The question was which of 12 sheets that contain selenium has an effective electron mass of 0.38 mₑ, to within 0.02 mₑ. I calculated the effective electron mass for one candidate at a time with rVV10 in the unnamed code.

The candidates' minimum direct gaps, from calculations done earlier, are set out in this table:

| candidate | form | minimum direct gap (eV) |
|---|---|---|
| Ag2WSe4 | 2 layers | 1.31 |
| Mo2SeS3 | single layer | 1.55 |
| MoSe2 | single layer | 1.40 |
| PbAs2Te2Se2 | single layer | 0.95 |
| PtSn2Se3S3 | 2 layers | 0.99 |
| Th2SeS5 | 2 layers | 1.76 |
| PbSeO3 | 3 layers | 2.85 |
| AsSe2 | 2 layers | 1.24 |
| ScSbTe2Se | single layer | 1.06 |
| In2SeS | 2 layers | 0.94 |
| BiSbTeSe2 | 2 layers | 0.53 |
| Bi3SbTe5Se | 2 layers | 0.46 |

Past results for sheets that contain selenium show the minimum direct gap and effective electron mass rising together for the most part, with a larger minimum direct gap generally meaning a larger effective electron mass. That shaped the order of the search.

Mo2SeS3 was calculated first and gave an effective electron mass of 0.52 mₑ.

That is too high, so the next candidate had a smaller minimum direct gap: AsSe2, at 1.24 eV. It gave 0.38 mₑ.

This crystal fits the target, so no further candidates needed checking.